### Setting the maximum zone-centre phonon frequency without LO shift of Ti (hcp) by adjusting the strain along [0001] under uniaxial stress

The task is to find the strain along [0001] under uniaxial stress that brings the maximum zone-centre phonon frequency without LO shift of Ti (hcp) to 198 cm⁻¹ within 1 cm⁻¹. I use LDA in CP2K for each run. I can only carry out calculations at 0, +0.75, +1.5 and +2.25 % and at no other setting.

A first run at 0 % yields 210 cm⁻¹. Starting from the extreme setting gave a value that is too high, so I move inward to +1.5 %. The result is 198 cm⁻¹. With 198 cm⁻¹ at +1.5 %, the target of 198 cm⁻¹ is reached, after two runs in total.